The shear strain between [110] and [001] at which the mean nearest-neighbour distance of Ti4Co7Ge6 (Im-3m) equals 2.396 Å, to within 0.002 Å, is found by calculations in VASP with PBEsol. Admissible settings: 0, +2.25, +4.5 and +6.75 %. No intermediate values can be computed.

First run: +4.5 %, result 2.409 Å. Too high. To find the direction, a second run follows at 0 %, with the result 2.435 Å. Fitting a straight line to the last two runs gives roughly +6.7 %. The closest setting is +6.75 %, where the value is 2.395 Å. The result lies within the tolerance, and the search stops here, after three runs.